### Finding the pressure at which Ta3AlCo8 (C2/m) reaches a target lattice parameter a

In this exercise, we look for the pressure at which Ta3AlCo8 (C2/m) has a lattice parameter a of 8.642 Å, to within 0.002 Å. The calculations use PBEsol in CP2K 2026.2. The settings you can choose from are 0, 1.5, 3 and 4.5 GPa, and nothing in between can be run.

The calculation at 0 GPa comes out at 8.690 Å. At this point the result is too high, and pressure usually shortens the lattice parameters. The search therefore continues with 3 GPa, which yields 8.658 Å. Fitting a straight line through the last two runs gives about 4.5 GPa for the target. The next run is therefore at 4.5 GPa, the nearest available setting, and gives 8.643 Å. That meets the target of 8.642 Å within the tolerance, and the search ends.